# Searching crystals of space group Pmm2 that contain phosphorus for a given shear modulus

The aim is a crystal with a shear modulus of 46.9 GPa, within 4.0 GPa, chosen from 12 crystals of space group Pmm2 that contain phosphorus. Candidates are calculated one by one with PET-OMat-S in UPET.

For each candidate the formation energy is already available from earlier calculations. I list them here.

| candidate | formation energy (eV/atom) |
|---|---|
| GaTlAsP | -0.0689 |
| GaInBiP | -0.0486 |
| Cu3AsP | 0.0807 |
| Al3Ga3As2P4 | -0.4776 |
| TaWMo2P4 | -0.6624 |
| MgCdPCl | -0.7935 |
| AlTlAsP | -0.1641 |
| Al6AsP5 | -0.6013 |
| Ta3VP4 | -0.8641 |
| In4BiSb2P | -0.0692 |
| Al4SbPN2 | -0.5552 |
| InTlAsP | -0.0259 |

I rely on a pattern seen earlier for crystals of space group Pmm2 that contain phosphorus: those with a higher formation energy mostly show a lower shear modulus.

For Cu3AsP, the first candidate, I find 18.6 GPa.

The value falls short, so I look for a lower formation energy and pick In4BiSb2P, at -0.0692 eV/atom. Its result is 19.0 GPa.

Too low, then. I move to AlTlAsP, whose formation energy is lower at -0.1641 eV/atom, and get 29.5 GPa.

Since the value lies below the target, I choose a crystal with a lower formation energy. This is Al3Ga3As2P4 (-0.4776 eV/atom), which gives 44.6 GPa.

That meets the target 46.9 GPa within the tolerance, so the search ends with this crystal.